### Adjusting strain along [100] under uniaxial stress to reach a target transverse strain in TaWMo2N2 (P2_1/m)

At which strain along [100] under uniaxial stress does TaWMo2N2 (P2_1/m) have a transverse strain of 0.550 %, to within 0.100 %? Calculations with SevenNet-0 in SevenNet 0.13.0 are used to answer this. Runs are possible only at the following settings: -3, -1.5, +1.5 and +3 %.

At +1.5 %, the first result is -0.577 %. So far the result is too low. It is known that a crystal that is stretched in one direction usually shrinks across it. Following this, the search moves to -3 % and obtains 1.187 %. Using a straight line through the two latest results gives about -1.4 %, and the run at -1.5 %, the nearest setting, gives 0.590 %. The search is complete after three runs, since the value meets the tolerance.